This section seeks, among 12 films with (11-20) faces, a crystal whose surface energy equals 0.8 J/m² to within 0.1 J/m², with each candidate calculated in turn using MACE-MPA-0 as implemented in MACE. For each of the candidates, the mean nearest-neighbour distance is known from previous calculations, as summarised in the table that follows.

| candidate | crystal structure | film | mean nearest-neighbour distance (Å) |
|---|---|---|---|
| Na3BrCl2(11-20) | P-6m2 | 4.0 Å | 2.66 |
| Hg2AsI(11-20) | R3m | 4.5 Å | 2.64 |
| Zr2CN(11-20) | R-3m | 9.8 Å | 2.21 |
| RbPb2AsBr2(11-20) | P-6m2 | 8.6 Å | 3.10 |
| Ga5As2P3(11-20) | R3m | 7.8 Å | 2.38 |
| InAlSb2(11-20) | R3m | 11.2 Å | 2.71 |
| AlBSbAs(11-20) | R3m | 3.8 Å | 2.16 |
| PtTe(11-20) | R-3m | 7.9 Å | 2.60 |
| ZrTiN2(11-20) | R-3m | 6.3 Å | 2.08 |
| NaYO2(11-20) | R-3m | 3.4 Å | 2.13 |
| CaSb2O6(11-20) | P-31m | 8.0 Å | 2.02 |
| MgZnCd2S4(11-20) | P3m1 | 8.0 Å | 2.41 |

For films with (11-20) faces, earlier results indicate that a larger mean nearest-neighbour distance mostly comes with a lower surface energy. This relation is used to direct the search.

1. The first crystal calculated is InAlSb2(11-20), which gives 0.5 J/m².
2. The result lies below the target, so the next candidate should have a smaller mean nearest-neighbour distance. This is PtTe(11-20), whose mean nearest-neighbour distance is 2.60 Å, and it yields 0.8 J/m².

This is accordingly the crystal that the search set out to find.